Which share of Se replaced by Te brings the lattice parameter a of LiGaSe2 (P-4m2) to a set value

For LiGaSe2 (P-4m2), the lattice parameter a is to be brought to 4.00 Å, within 0.02 Å, by choosing the share of Se replaced by Te. Calculations with PBEsol in GPAW at different settings settle the question. Calculations are available only at 0, 25, 75 and 100 %, so the answer has to be chosen from among these settings.

Starting at 0 %, the result is 3.90 Å. We started at one end of the available settings, and the value there is too low. Only the settings on the opposite side can help, so the next run uses 75 % and yields 4.15 Å.

The linear estimate from the last two runs is about 30 %, so the next run is at the nearest available setting, 25 %. It gives 3.99 Å. That is close enough to the target, and the search is complete after three runs.